To find the biaxial strain in the (001) plane at which the c-axis product of resistivity and mean free path of Rh (fcc) comes to 3.109 ×10⁻¹⁶ Ω m² (within 0.020 ×10⁻¹⁶ Ω m²), I did a series of PBEsol calculations with SIESTA. Runs are possible at -1.5, -0.75, +0.75 and +1.5 % and at no setting in between.

At -0.75 %, the first result was 3.148 ×10⁻¹⁶ Ω m². The value was above the target, so I added a run at -1.5 % to see the direction. That gave 3.063 ×10⁻¹⁶ Ω m². Neither of the adjacent settings -1.5 % and -0.75 % gets within the tolerance, although 3.109 ×10⁻¹⁶ Ω m² lies between what they give. The best of them is -0.75 %, with 3.148 ×10⁻¹⁶ Ω m². By linear interpolation the target would be reached at about -1.09 %, which is not one of the available settings.